## Adjustment of the minimum direct gap of InAs (wurtzite) by thickness of a film with (11-20) faces

At which thickness of a film with (11-20) faces does the minimum direct gap of InAs (wurtzite) come to 1.772 eV, to within 0.050 eV? Calculations with PBEsol+D3(BJ) in GPAW are used to answer this. The crystal structures had been relaxed with r2SCAN before these calculations were performed. Calculations are available only at the following settings: 4.3, 6.4, 8.6 and 10.7 Å.

A first calculation at 8.6 Å returns 1.058 eV.

This is below the target. Since a single run does not show which direction to take, a second run is made at 4.3 Å. It gives 1.775 eV. This is close enough to the target of 1.772 eV to satisfy the tolerance. The search therefore ends, having required two runs.